Goal: one of 9 crystals that contain aluminium with an effective hole mass of 0.390 mₑ, within 0.050 mₑ. Candidates are calculated singly with PBEsol in VASP 6.6.1. The band gap of each candidate is known from earlier calculations and is listed below.

| candidate | structure | band gap (eV) |
|---|---|---|
| Na3Al2AgB2S8 | C2 | 2.5 |
| Al3In2As3P2 | Imm2 | 1.2 |
| AlHO2 | Pnma | 5.9 |
| Al4GaInN6 | P3m1 | 1.4 |
| Y3Al4GaO12 | R3 | 3.6 |
| Sc2Al2GaSb5 | Cm | 0.7 |
| GaAlN2 | I-42d | 2.9 |
| TiAl2O5 | Cmc2_1 | 3.3 |
| Sc4Al3N7 | Cm | 0.6 |

In earlier results for crystals that contain aluminium, the effective hole mass was mostly larger when the band gap was larger. This guides the search.

My first run is for AlHO2, and the result is 2.062 mₑ.

Above the target. A crystal with a smaller band gap comes next, Al4GaInN6 with 1.4 eV, giving 0.760 mₑ.

The result is above the target. Next is Sc4Al3N7, with a smaller band gap of 0.6 eV, which gives 0.419 mₑ.

Sc4Al3N7 meets the target with 0.419 mₑ, after three runs.